### The hunt for a set band gap among crystals of space group Pmn2_1 that contain oxygen

Which of 12 crystals of space group Pmn2_1 that contain oxygen has a band gap of 3.675 eV, within 0.200 eV? Calculations with PBE0@PBE in GPAW, one candidate at a time, can find out. The atoms sit where a prior relaxation with PBE placed them.

Already on hand for all candidates is the mean atomic mass, given below.

| candidate | mean atomic mass (u) |
|---|---|
| YHO2 | 30.48 |
| AlHO2 | 15.00 |
| LuHO2 | 51.99 |
| GeSnO4 | 42.56 |
| ZnGeO2 | 42.50 |
| TaNbO5 | 50.55 |
| ZnCdO2 | 52.45 |
| CdSeO4 | 42.56 |
| CdSO4 | 34.74 |
| SnSiO4 | 35.13 |
| GaHO2 | 25.68 |
| HfWO5 | 63.19 |

Guided by earlier results for crystals of space group Pmn2_1 that contain oxygen, the search relies on the finding that those with a higher mean atomic mass mostly show a smaller band gap.

1. The first candidate is SnSiO4, and its band gap comes out as 4.260 eV.
2. Too high, then. Next is ZnGeO2, whose mean atomic mass of 42.50 u is higher, and it yields 3.650 eV.

This is the crystal the search was looking for, found after two runs.